Matching a required electron affinity within films with (001) faces

The task is to find which of 10 films with (001) faces has an electron affinity of 3.1 eV, within 0.1 eV. We calculate the electron affinity one candidate at a time with HSE06@PBE in GPAW 26.7.0. A prior PBE relaxation fixes the structures used here. For each candidate, the band gap is known from earlier calculations and appears in the following table.

| candidate | crystal structure | film | band gap (eV) |
|---|---|---|---|
| WPbO4(001) | I4_1/a | 9.2 Å | 4.69 |
| BaSiN2(001) | Cmce | 11.5 Å | 2.95 |
| ZnSnO3(001) | C2/m | 7.7 Å | 3.10 |
| RbF(001) | rock salt | 17.2 Å | 6.77 |
| ZrSO(001) | P2_13 | 11.5 Å | 3.24 |
| KSbS2(001) | C2/c | 14.8 Å | 2.12 |
| PbTe(001) | rock salt | 16.4 Å | 1.22 |
| Ge(001) | P4_32_12 | 5.3 Å, H-capped | 2.45 |
| HfO2(001) | rutile | 14.6 Å | 5.20 |
| Si2Ge(001) | C2/c | 6.5 Å, H-capped | 1.72 |

For films with (001) faces, earlier results link a larger band gap to a smaller electron affinity in most cases, and the search follows this trend.

We start with BaSiN2(001), which gives 1.0 eV. Below target. Next comes PbTe(001), with a smaller band gap (1.22 eV), and the result is 3.6 eV. Fitting a straight line to the last two points gives a band gap of roughly 1.55 eV. Of the remaining crystals, Si2Ge(001) comes closest at 1.72 eV. It yields 3.3 eV. A linear estimate places the target at about 2.05 eV in band gap, so we run KSbS2(001), whose band gap of 2.12 eV is nearest. The result is 3.1 eV. This crystal meets the target of 3.1 eV, so the search ends after four runs.